The task is to find, among 14 films with (101) faces, one with an electron affinity within 0.1 eV of 4.5 eV. Each candidate requires a separate PBE calculation in GPAW.

Earlier calculations give the following values of band gap for the candidates.

\begin{tabular}{lrrr}
\hline
candidate & crystal structure & film & band gap (eV) \\
\hline
Cu2HgI4(101) & I-42m & 11.1 Å & 1.0 \\
Bi2SO2(101) & I4/mmm & 7.4 Å & 2.0 \\
BaSrH4(101) & P4/mmm & 3.5 Å & 2.5 \\
Cu2GeO4(101) & I-42m & 4.1 Å & 0.2 \\
NaGaSe2(101) & I4/mcm & 4.9 Å & 2.0 \\
KInTe2(101) & I4/mcm & 11.4 Å & 1.3 \\
ZnIn2Se4(101) & I-42m & 15.7 Å & 0.9 \\
Li2PdH4(101) & I4/mmm & 7.4 Å & 2.0 \\
HfO2(101) & P4\_2/nmc & 11.9 Å & 4.1 \\
Bi2SeO2(101) & I4/mmm & 3.7 Å & 1.7 \\
In2CdSe4(101) & I-42m & 10.6 Å & 1.0 \\
MgZnO2(101) & I4\_1/amd & 7.7 Å & 1.4 \\
PtS(101) & P4\_2/mmc & 18.3 Å & 0.4 \\
InTe(101) & I4/mcm & 11.1 Å & 0.5 \\
\hline
\end{tabular}

Earlier results for films with (101) faces show that those with a larger band gap mostly have a smaller electron affinity. This guides the choice of the next candidate.

The first run, on KInTe2(101), yields 3.5 eV.

The value is below the target, which calls for a smaller band gap. InTe(101), at 0.5 eV, gives 4.2 eV.

A linear estimate gives about 0.2 eV for the band gap required. Among the candidates not yet calculated, Cu2GeO4(101) is closest at 0.2 eV. Its result is 6.8 eV.

A straight line through the last two results puts the target at a band gap of about 0.5 eV. Of the crystals left, PtS(101) comes nearest, with 0.4 eV, and gives 5.1 eV.

For the target of 4.5 eV, the results so far and the search rule place the band gap of the wanted crystal between 0.4 eV and 0.5 eV. None of the untried candidates falls within these bounds. The nearest value found was 4.2 eV, for InTe(101).